The volume per atom of V6GaGe (Pm-3) is to be brought to 13.304 Å³, within 0.020 Å³, by choosing the biaxial strain in the (001) plane. PBEsol calculations in GPAW 26.7.0 are used. Calculations are available only at -1, 0, +1 and +2 %.

At 0 %, the first result is 13.227 Å³.

The last result was too low. In general, stretching a crystal usually gives it more volume. This led to +1 % as the next setting, with a result of 13.306 Å³.

The value is within the tolerance of the target, so the search stopped.